The aim is a density of 5.67 g/cm³ for TiN (rock salt), with a tolerance of 0.03 g/cm³. The required biaxial strain in the (001) plane is located by a series of PET-MAD-S 1.6 calculations in UPET. The settings considered here are restricted to -3, -1.5, 0, +1.5 and +3 %.

At 0 %, a value of 5.39 g/cm³ is obtained.
It is known that stretching a crystal usually lowers its density. With the current value too low, the calculation was therefore repeated at -1.5 %, which yielded 5.52 g/cm³.
A linear estimate from the last two runs places the target near -3.2 %. The closest setting available is -3 %, and it yields 5.66 g/cm³.
This lies within the tolerance, and the search was concluded after three runs.